We look for the biaxial strain in the (0001) plane at which the band gap of Al2O3 (R-3c) reaches 7.15 eV within 0.03 eV, and answer this with r2SCAN+D3(BJ) calculations in GPAW 26.7.0. A relaxation with PBE provides the crystal structures used here. Calculations are possible at -2, -1, 0, +1 and +2 % and at no intermediate or further settings.

We start at 0 % and obtain 6.85 eV. To find the direction from a value that is too low, we add a run at −2 %, which yields 7.25 eV. With the target between the values at −2 % and 0 %, we choose −1 % in between and get 7.08 eV. Neither −2 % nor −1 % gives a result within the tolerance, although the target of 7.15 eV lies between them and no setting exists in between. The nearest result belongs to −1 %, with 7.08 eV, and a straight line through both results meets the target at approximately −1.4 %.